## Search for the biaxial strain in the (001) plane that gives SiS2 (I-42d) a target density

At which biaxial strain in the (001) plane does the density of SiS2 (I-42d) come to 2.451 g/cm³, within 0.005 g/cm³? Calculations with PBEsol, run in Quantum ESPRESSO, are used to answer this. No settings other than -4.5, -3, -1.5 and 0 % are available for runs.

First, -1.5 % is tried, giving 2.385 g/cm³. So far the result is too low. It is known that stretching a crystal usually lowers its density. The next setting was therefore -3 %, which gave 2.418 g/cm³.

A straight line through the two latest results meets the target at about -4.5 %. The setting -4.5 % is taken as nearest and gives 2.454 g/cm³. This is close enough to the target. The search was completed in three runs.